**Share of Se replaced by S as a means of setting the transverse speed of sound of LiIn2BiSe2 (I-4m2)**

Using UPET and PET-OMAD-S, a series of runs was performed on LiIn2BiSe2 (I-4m2) to locate the share of Se replaced by S at which its transverse speed of sound equals 1.52 km/s within 0.01 km/s. Runs can be carried out at 0, 25, 50, 75 and 100 % and at no other settings.

The first run, at 50 %, gives 1.44 km/s.

Being below the target, the first value does not by itself indicate how to proceed, so 0 % is tried next and gives 1.31 km/s.

Fitting a straight line to the two most recent points suggests about 81 %. The closest setting that can be used is 75 %, where the result is 1.47 km/s.

A linear estimate from the last two results places the target near 98 %, so the next run is made at 100 %, yielding 1.52 km/s.

As this lies within the tolerance around the target value, 1.52 km/s, the search stops here after four runs.